**Finding the right biaxial strain in its plane for a target band gap of WMoSe4 (single layer)**

At what biaxial strain in its plane is the band gap of WMoSe4 (single layer) equal to 1.23 eV, within 0.03 eV? We settle this with GFN1-xTB calculations in tblite 0.8.0. Calculations can be done at 0, +1.5, +3 and +4.5 % and at no other settings.

At 0 %, the first result is 1.64 eV. We started at the edge of the range and landed too high. From here the search can only go one way, so we try +3 %. This gives 1.23 eV. That is within the tolerance, so the search ends here after two runs.